## Tuning the density of MoSiGe (P4/mmm) through the biaxial strain in the (001) plane

To find the biaxial strain in the (001) plane at which MoSiGe (P4/mmm) attains a density of 7.354 g/cm³, within 0.010 g/cm³, we performed a series of PBE calculations with CP2K 2026.2. Since runs are possible only at -0.75, 0, +0.75 and +1.5 %, the answer is restricted to these values.

An initial calculation at 0 % yields 7.437 g/cm³.

It is known that stretching a crystal usually lowers its density. As the current result was too high, this pointed to +1.5 % as the next setting, and the run there gave 7.261 g/cm³.

From a linear estimate through the previous two runs, the target should lie at about +0.71 %. The closest setting that can be used is +0.75 %, and it gives 7.349 g/cm³.

This value lies within the tolerance, so the search was complete after three runs.

A complete record of the runs discussed above is given in the table that follows, in the order of their execution.

| strain (%) | density (g/cm³) |
|---|---|
| 0 | 7.437 |
| 1.5 | 7.261 |
| 0.75 | 7.349 |